Which biaxial strain in the (001) plane gives PtRu (P4/mmm) an in-plane stress of -4.2 GPa, within 0.8 GPa? Calculations with PBEsol in VASP will tell us. Here the choice is fixed in advance: a run is possible at -1.6, -0.8, +0.8 and +1.6 % and at no other setting.

The first run, at +0.8 %, gives 3.6 GPa. With the value too high, and given that more stretching needs more tensile stress, the next setting to try is -0.8 %. It gives -3.9 GPa. That is within the tolerance, so we stop.